Finding the pressure that gives MnNiPdPt (Pmmm) a chosen Fermi velocity

This section determines the pressure that brings the Fermi velocity of MnNiPdPt (Pmmm) to 3.844 ×10⁵ m/s within 0.001 ×10⁵ m/s. The calculations use PBE in CP2K. The setting must come from the list 0, 4, 8 and 16 GPa, as these are the only values at which a run is possible.

A first calculation at 0 GPa returns 3.846 ×10⁵ m/s.

With the first run at the outermost setting and its value too high, all remaining settings lie on a single side. The calculation therefore continues with 8 GPa, which yields 3.809 ×10⁵ m/s.

Since the target falls between the values at 0 GPa and 8 GPa, the next run goes to 4 GPa, which lies between them. We obtain 3.844 ×10⁵ m/s.

The value falls within the tolerance, which concludes the search.